# Ionisation energy across films that contain gallium

There are 12 films that contain gallium to choose from. We want one whose ionisation energy is 5.3 eV, to within 0.1 eV. The ionisation energy is calculated for each candidate in turn, with GPAW 26.7.0 at the PBE level. Structure relaxation was done separately, with PBEsol.

We already have band gaps for all candidates from earlier calculations. They are listed below.

```json
[
  {"candidate": "GaInP2(11-20)", "crystal structure": "R3m", "film": "4.0 Å", "band gap (eV)": 1.86},
  {"candidate": "AlGaSbAs(11-20)", "crystal structure": "P3m1", "film": "8.3 Å", "band gap (eV)": 1.03},
  {"candidate": "Ga3SbAs2(010)", "crystal structure": "Imm2", "film": "18.6 Å", "band gap (eV)": 0.56},
  {"candidate": "Al4GaAs5(100)", "crystal structure": "Imm2", "film": "4.0 Å", "band gap (eV)": 1.87},
  {"candidate": "Al3GaO6(11-20)", "crystal structure": "R-3", "film": "4.8 Å", "band gap (eV)": 2.92},
  {"candidate": "Ga2AsN(010)", "crystal structure": "Cm", "film": "5.3 Å", "band gap (eV)": 1.21},
  {"candidate": "YGaO3(001)", "crystal structure": "C2/m", "film": "12.0 Å", "band gap (eV)": 1.91},
  {"candidate": "Al2GaAs2P(11-20)", "crystal structure": "P3m1", "film": "4.0 Å", "band gap (eV)": 1.89},
  {"candidate": "AlGaAsN(11-20)", "crystal structure": "P3m1", "film": "7.0 Å", "band gap (eV)": 0.95},
  {"candidate": "GaInSbN(11-20)", "crystal structure": "P3m1", "film": "7.7 Å", "band gap (eV)": 0.21},
  {"candidate": "AlGaB2N4(010)", "crystal structure": "Cm", "film": "5.7 Å", "band gap (eV)": 2.49},
  {"candidate": "AlGa2Sb3(010)", "crystal structure": "Imm2", "film": "19.5 Å", "band gap (eV)": 0.57}
]
```

Among films that contain gallium, a larger band gap mostly goes with a higher ionisation energy. This comes from earlier results. It helps us pick the next candidate.

Candidate 1 is AlGaSbAs(11-20). It gives 5.0 eV. Since the value is too low, we look for a larger band gap. Ga2AsN(010) has 1.21 eV. It gives 5.3 eV. This crystal matches the target within the tolerance. The search is done.